**Finding the biaxial strain in the (001) plane that gives ZrTiH2 (Pm) a chosen volume per atom**

What biaxial strain in the (001) plane gives ZrTiH2 (Pm) a volume per atom of 11.42 Å³, within 0.02 Å³? PBE calculations in VASP provide the answer. The choice is limited to -1.5, -0.75, 0, +0.75 and +1.5 %, since runs are possible only there.

The search starts at 0 %, which gives 11.60 Å³. -0.75 % comes next and gives 11.50 Å³. It was chosen because the value so far is too high and stretching a crystal usually gives it more volume. A straight line through the last two runs reaches the target at about -1.35 %. The nearest available setting, -1.5 %, gives 11.41 Å³. This meets the target of 11.42 Å³ within the tolerance after three runs.